The task is to find the pressure that brings the density of H9C14NO (P2_1/c) to 1.629 g/cm³. A deviation of up to 0.020 g/cm³ is accepted. We use r2SCAN+D4 in the unnamed plane-wave code. The calculations can be done at 0, 1.5, 3, 4.5 and 6 GPa only.

The first run, at 0 GPa, gives 1.486 g/cm³.

A value that is too low calls for a change of setting. Since pressure raises the density, the change went toward 1.5 GPa. This gave 1.618 g/cm³.

This matches the target within the tolerance, so the search ends after two runs.